### Which of the crystals of space group Immm reaches the wanted Drude plasma energy

This section follows a search through 9 crystals of space group Immm for a Drude plasma energy of 7.653 eV, with a tolerance of 0.090 eV, where each candidate was calculated in turn with PBEsol in the unnamed plane-wave code. The following table gathers the Fermi velocity of the candidates, taken from earlier calculations.

```
candidate  mean Fermi velocity (×10⁵ m/s)
Nb3Al                                3.23
NiRh2                                2.71
Au2Pt                                7.82
NbMo3                                7.15
Cu2Rh                                3.06
PdRh2                                3.24
Rh2Ru                                5.04
PtRh2                                4.08
Cu2Ru                                3.65
```

For crystals of space group Immm, previous results indicate that the Drude plasma energy is mostly higher when the Fermi velocity is higher, and the search made use of this. Cu2Ru is taken first, and its Drude plasma energy comes to 6.351 eV. As the result falls short of the target, Rh2Ru, with a higher Fermi velocity of 5.04 ×10⁵ m/s, is calculated next and gives 7.706 eV. That matches 7.653 eV within the tolerance, so this crystal is the one being looked for.